To find the share of Se replaced by S at which the lattice parameter c of BiSb3Te3Se3 (Cm) comes to 18.988 Å, give or take 0.020 Å, I did a series of LDA runs in CP2K. Runs are possible at 0, 16.7, 66.7, 83.3 and 100 % and at no other settings.

The first run, at 83.3 %, gives 19.045 Å. That is too high, and one run does not show which way to go, so I tried 66.7 %. It gives 19.105 Å.

A straight line through the last two runs reaches the target at about 99 %. The nearest setting available is 100 %, which gives 18.949 Å. The search ends without a match. The target of 18.988 Å lies between the results for 83.3 % and 100 %, which are neighbouring settings, but neither is within the tolerance. The closest is 100 %, with 18.949 Å. A straight line between the two results reaches the target at about 93 %.